I tried to determine the pressure at which CuSbF4 (Cmmm) reaches a lattice parameter a of 6.686 Å, allowing a deviation of 0.010 Å. All runs were done with PBEsol in GPAW 26.7.0. The settings available to me were 0, 2, 4, 6 and 8 GPa, and no others.

At 0 GPa, where I began, the value came out as 6.941 Å. Because pressure usually shortens the lattice parameters, and my value was too high, I tried 4 GPa next and obtained 6.813 Å.

I drew a straight line through my last two results, which crosses the target near 8.0 GPa. The nearest setting available was 8 GPa, giving 6.687 Å. That is close enough to the target of 6.686 Å, and the search ended after three runs.